Solution sheet: biaxial strain in the (001) plane and the band gap of ZnGeN2 (Pna2_1)

Goal: the biaxial strain in the (001) plane where ZnGeN2 (Pna2_1)'s band gap comes to 1.39 eV, within 0.02 eV. Calculations are done with PBEsol in VASP. We can run the calculation at 0, +1.5, +3 and +4.5 % only.

The first run is at 0 %. It gives 1.84 eV. The first value was too high, and it came from an end setting. Only one direction is open. The next run uses +3 % and gives 1.56 eV.

A linear estimate from the last two runs gives about +4.8 %. The closest setting we can use is +4.5 %. The result is 1.38 eV. The result is close enough to 1.39 eV. The search ends after three runs.

The table below lists all runs in the order in which they were made.

```
strain (%)  band gap (eV)
0                    1.84
3                    1.56
4.5                  1.38
```